To find which of 8 crystals that contain silicon reaches a mean nearest-neighbour distance of 2.53 Å (within 0.03 Å), I calculated candidates one after the other using LDA in SIESTA. For guidance I had the mean atomic mass of all candidates already, as in this table.

| candidate | mean atomic mass (u) |
|---|---|
| Zr3SiO8 (Amm2) | 36 |
| Y2Pd2SiTe (R3m) | 91 |
| TiSiO4 (F-43m) | 23 |
| MgZnSi2O6 (R3) | 24 |
| SiGe3 (Cmcm) | 61 |
| PdPt2IrSi4 (Pm) | 100 |
| HfSi2SnO8 (I-4m2) | 40 |
| HfSi6Ge3C4 (R3m) | 44 |

The guide here was a trend from earlier results for crystals that contain silicon, in which a higher mean atomic mass mostly comes with a larger mean nearest-neighbour distance.

Starting with MgZnSi2O6, I got a mean nearest-neighbour distance of 1.81 Å.

With the result too low, Y2Pd2SiTe came next because of its higher mean atomic mass (91 u). It gave 2.68 Å.

To bring the value down, I chose SiGe3, with a lower mean atomic mass of 61 u, and it gave 2.40 Å.

Unfortunately, the search ended without finding it. What the results and the search rule point to is a mean atomic mass between 61 u and 91 u, and there is no untested candidate left in that range. The closest value was that of SiGe3, at 2.40 Å.